The share of Si replaced by Sn is varied until the density of SiGe (wurtzite) equals 5.580 g/cm³ to within 0.070 g/cm³. Each run is a calculation with PET-OMAD-S in UPET. The set of admissible settings is restricted to 0, 33.3, 50, 83.3 and 100 %.

The search begins at 0 %, where the result is 3.946 g/cm³.

At the extreme setting used first, the computed value is too low. The remaining settings lie on a single side, and 50 % is taken next. It gives 4.945 g/cm³.

A straight line through the last two runs reaches the target at about 82 %. The nearest available setting is 83.3 %, which gives 5.396 g/cm³.

From the last two points, a linear estimate puts the target at roughly 97 %. Using 100 %, the nearest available setting, the calculation gives 5.574 g/cm³.

This is sufficiently close to 5.580 g/cm³, and the search concludes at this point.

The following table records every run described above, in the order of execution.

\begin{tabular}{lr}
\hline
share replaced (\%) & density (g/cm³) \\
\hline
0 & 3.946 \\
50 & 4.945 \\
83.3 & 5.396 \\
100 & 5.574 \\
\hline
\end{tabular}